For Sr2ZrTiO6 (I4/m), the pressure is sought that yields a lattice parameter c of 7.998 Å, with a tolerance of 0.004 Å. Answers are obtained from rigid-ion Morse calculations carried out with LAMMPS. Runs could be performed exclusively at 0, 2, 4, 6 and 8 GPa, and no intermediate settings were considered.

An initial calculation at 0 GPa yields 8.089 Å. The value obtained so far is too high. Since pressure usually shortens the lattice parameters, the next run used 2 GPa, which gave 8.065 Å. The straight line through the preceding two runs meets the target at roughly 7.6 GPa. At the nearest available setting, 8 GPa, the result is 8.000 Å. The result agrees with the target of 7.998 Å within the tolerance, which concludes the search.